Calculations with PBEsol in the unnamed code were run one candidate at a time to find which of 12 crystals of four elements gives a Debye temperature of 965.1 K within 20.0 K. The mean atomic mass of each candidate was already known and is listed below.

| candidate | structure | mean atomic mass (u) |
|---|---|---|
| Ba2AlSbO6 | P4/mmm | 52 |
| ZrHfTi2Si4 | Pm | 60 |
| Ti2VCN2 | I4mm | 31 |
| YAg2B2C | I4/mmm | 56 |
| KLiTa2O6 | Fm-3m | 50 |
| ZrHfTa2Si2 | Fmm2 | 115 |
| Hf2TaNbC4 | P4/mmm | 85 |
| LaSc2GaO6 | R3 | 39 |
| MgCdPb2P4 | I-4 | 84 |
| MgZn5Te5S | P3m1 | 85 |
| Ba2LiReO6 | Fm-3m | 56 |
| Ag2SnTe2Se | Cmc2_1 | 111 |

Among crystals of four elements, earlier data showed mean atomic mass and Debye temperature mostly moving in opposite directions: a higher mean atomic mass usually meant a lower Debye temperature. Candidates were picked accordingly. The search started with ZrHfTi2Si4, which gave 532.2 K. Since the value fell short of the target, Ti2VCN2 was chosen for its lower mean atomic mass of 31 u. The result was 951.9 K. This crystal satisfied the criterion, and the search was closed.